**The share of V replaced by Hf at which TiV3Mo8 (P-4m2) reaches a given lattice parameter c**

The runs below search for the share of V replaced by Hf that gives TiV3Mo8 (P-4m2) a lattice parameter c of 7.331 Å, allowing 0.010 Å either way. They were done with PET-OMat-S in UPET. Calculations exist at 0, 33.3, 66.7 and 100 %. Settings in between were not run.

At 66.7 %, the first calculation gives 7.462 Å. Too high so far. A second point is needed to find the direction, and the run at 0 % gives 7.335 Å. Since this falls within the tolerance, the search is complete.